This search goes through 13 crystals that contain indium looking for a Young's modulus of 89.9 GPa within 8.0 GPa. The Young's modulus of each candidate comes from a separate PET-OMAD-S+D3(BJ) calculation in UPET. Each candidate's formation energy is known from previous calculations and is listed below.

| candidate | structure | formation energy (eV/atom) |
|---|---|---|
| ScAl4GaIn2N8 | Cm | −1.02 |
| AlIn4Sb3As2 | R3m | −0.02 |
| AlIn3Sb2As2 | Fmm2 | −0.07 |
| GaInSb2 | Ima2 | −0.01 |
| ScAl3In4N8 | Pm | −0.76 |
| AlGa7In4As6P6 | P1 | −0.23 |
| Al2In4B2Sb3As5 | P1 | 0.09 |
| In4As3P | Amm2 | −0.13 |
| Y5InN6 | C2/m | −1.67 |
| ScInN2 | R-3m | −1.06 |
| GaIn2AsN2 | Imm2 | −0.12 |
| ScAl2InN4 | P-42m | −1.17 |
| AlIn3Sb3As | R3m | −0.03 |

In earlier results for crystals that contain indium, the Young's modulus was mostly lower where the formation energy was higher. We use that to pick the next candidate.

Our first calculation is for In4As3P, with a result of 69.3 GPa. That is too low, so we move to a crystal with a lower formation energy: AlGa7In4As6P6, at −0.23 eV/atom. It gives 88.0 GPa. The result lies within the tolerance, which makes this crystal the answer.